The question here is which biaxial strain in its plane gives MoSeS (single layer) a mean nearest-neighbour distance of 2.4645 Å, within 0.0010 Å. We calculate the mean nearest-neighbour distance with PET-OMat-S, using UPET. We can only run the calculations at 0, +1, +2 and +3 %.

The search starts at 0 %, where the result is 2.4573 Å.

The current value is too low, and stretching a crystal usually moves its atoms apart. The next setting is therefore +1 %. It returns 2.4647 Å. This lies within the tolerance of the target, so the search ends after two runs.